TiMo (Cmmm): finding the biaxial strain in the (001) plane that gives the wanted density

We calculate the density of TiMo (Cmmm) with AM05 in SIESTA 5.4.2 at several values of the biaxial strain in the (001) plane, and stop when it reaches 7.76 g/cm³ within 0.01 g/cm³. At present the workflow accepts just the settings -1, -0.5, 0, +0.5 and +1 %.

We begin with a run at +0.5 %, which gives 7.67 g/cm³. The result so far is too low. Since stretching a crystal usually lowers its density, the search moves to -0.5 %, which gives 7.73 g/cm³.

A straight line through the last two runs reaches the target at about -1.00 %. The nearest available setting is -1 %, and it gives 7.76 g/cm³. The search ends here: -1 % gives 7.76 g/cm³, which meets the target.

The table below lists all runs described above, in the order in which we made them.

```
strain (%)	density (g/cm³)
0.5	7.67
-0.5	7.73
-1	7.76
```